### Selection of a crystal with a given surface energy from a set of films with (001) faces

A surface energy of 1.93 J/m², within 0.07 J/m², is sought among 11 films with (001) faces. For this purpose, the candidates are calculated individually with CP2K at the optB88-vdW level.

Earlier calculations provide the mean nearest-neighbour distance of every candidate, as summarised in the table below.

| candidate | crystal structure | film | mean nearest-neighbour distance (Å) |
|---|---|---|---|
| TiGe2(001) | Fddd | 10.9 Å | 2.6224 |
| PbSe(001) | rock salt | 15.5 Å | 3.0112 |
| TlBr(001) | rock salt | 13.5 Å | 3.2226 |
| CsI3(001) | Pnma | 10.1 Å | 3.1993 |
| ZrTiO4(001) | P2_12_12 | 11.4 Å | 1.9584 |
| KVSe2(001) | C2/c | 5.2 Å | 2.5620 |
| HfO2(001) | P2_1/c | 10.3 Å | 2.0045 |
| RuO2(001) | rutile | 6.2 Å | 1.8799 |
| TaC(001) | rock salt | 9.0 Å | 2.1374 |
| ZnWO4(001) | P2/c | 7.4 Å | 1.8432 |
| PdSi(001) | Pnma | 9.1 Å | 2.4447 |

The choice of the next candidate was guided by earlier results for films with (001) faces, according to which the surface energy mostly falls as the mean nearest-neighbour distance rises.

The search is started with KVSe2(001), which gives 0.79 J/m². As the value falls short of the target, a candidate with a smaller mean nearest-neighbour distance is chosen, namely RuO2(001) (1.8799 Å), which yields 2.04 J/m². A straight line through the last two results places the target at a mean nearest-neighbour distance of about 1.9399 Å. Of the remaining candidates, ZrTiO4(001) (1.9584 Å) comes closest and gives 2.58 J/m². The result for ZrTiO4(001) departs from the target despite the rule of thumb. Since the mean nearest-neighbour distance is evidently not all that matters, the search is continued with the remaining candidates. As the value exceeds the target, a candidate with a larger mean nearest-neighbour distance is chosen, namely PdSi(001) (2.4447 Å), which yields 1.66 J/m². Based on a straight line through the last two values, the target lies at a mean nearest-neighbour distance of approximately 2.3020 Å. The closest candidate not yet calculated is TaC(001), at 2.1374 Å, and its result is 1.95 J/m². This is within the tolerance of the target, 1.93 J/m², and this crystal is therefore identified as the one sought. The search ended after five runs.